Screening crystals that contain chlorine for a target elastic constant C12

The question addressed here is which of 15 crystals that contain chlorine has an elastic constant C12 of 53.93 GPa, within 2.00 GPa. The elastic constant C12 is calculated with SevenNet-l3i5 in SevenNet 0.13.0, one candidate at a time.

Earlier calculations provide the formation energy for each candidate, as given in the following table.

```
candidate    structure  formation energy (eV/atom)
Ag2ClF          P4/mmm                       -0.70
RbS3Cl             R3m                       -0.35
NaCl         rock salt                       -1.85
Cs2RbCl3        I4/mmm                       -1.99
Cs2LiLuCl6        R-3m                       -2.18
Na4MnTe2Cl2     I4/mmm                       -1.05
CuAgCl2         P4/mmm                       -0.28
Cs2CdCl4        I4/mmm                       -1.68
In2Pd3PCl          R3m                       -0.49
Rb2ZnPtCl6       P-3m1                       -1.27
K2WCl6           Fm-3m                       -1.41
Rb2ZnCoCl6       P-3m1                       -1.35
CsRbClF           P4mm                       -2.29
KBe2BCl2O3         R32                       -2.38
Zn2PCl           P-6m2                       -0.23
```

For crystals that contain chlorine, earlier results indicate that the elastic constant C12 is mostly higher where the formation energy is higher. The choice of the next candidate follows this.

A first calculation for Rb2ZnPtCl6 yields 11.65 GPa. As the value falls short of the target, the next candidate is chosen with a higher formation energy. This is Zn2PCl (-0.23 eV/atom), which yields 53.13 GPa. The result matches the target of 53.93 GPa, so this is the crystal that was looked for.